**Finding the pressure at which H15C14SO (P-1) reaches a set band gap**

The band gap of H15C14SO (P-1) should reach 1.97 eV within 0.03 eV. The pressure is varied to find the point. Method: DD-RSH-CAM, program: the unnamed code. Relaxation of the structures preceded these runs and used r2SCAN+D3(BJ). The choice is limited to 0, 1, 2 and 4 GPa. Runs at other settings are not possible.

At 0 GPa, the first calculation gives 2.63 eV. An extreme setting was used for the first run. The value it gave was too high. The search can only move one way from there. 1 GPa came next. It gave 2.38 eV. A straight line through the last two runs reaches the target at about 2.6 GPa. The nearest available setting is 2 GPa. It gives 2.21 eV. By a straight line through the last two results, the target lies near 3.4 GPa. 4 GPa is the closest setting available. It yields 1.98 eV. This is close enough. The search is complete after four runs.